# A screen of crystals of three elements for a desired basal-plane Drude plasma energy

This section seeks, among 12 crystals of three elements, a crystal whose basal-plane Drude plasma energy equals 8.0 eV to within 0.1 eV, with each candidate calculated in turn using PBEsol as implemented in the unnamed plane-wave code.

For each of the candidates, the Fermi velocity is known from previous calculations, as summarised in the table that follows.

\begin{tabular}{lrr}
\hline
candidate & structure & mean Fermi velocity (×10⁵ m/s) \\
\hline
TiMoGe2 & P4mm & 5.1 \\
CuAgSn2 & P-3m1 & 10.7 \\
Pt2SiGe & P4mm & 8.0 \\
Ti2CuRu & P4mm & 2.7 \\
CuAuSn2 & P-3m1 & 11.3 \\
Mo2SiP & P-6m2 & 4.4 \\
HfMoN & P3m1 & 5.8 \\
Zr2CN & R-3m & 8.2 \\
HfNbC2 & P-3m1 & 5.3 \\
TaSiB2 & R-3m & 5.6 \\
TaAl2Ru & I4/mmm & 4.4 \\
Hf2AlC & R-3m & 5.5 \\
\hline
\end{tabular}

For crystals of three elements, earlier results indicate that a higher Fermi velocity mostly comes with a higher basal-plane Drude plasma energy. This relation is used to direct the search.

For the first candidate, TaSiB2, the result is 6.4 eV. Because the value is below the target, Zr2CN is tried next, since its Fermi velocity of 8.2 ×10⁵ m/s is higher. It returns 6.5 eV. The result lies below the target, so the next candidate should have a higher Fermi velocity. This is CuAgSn2, whose Fermi velocity is 10.7 ×10⁵ m/s, and it yields 8.0 eV. It follows that this is the crystal being looked for, found after three runs.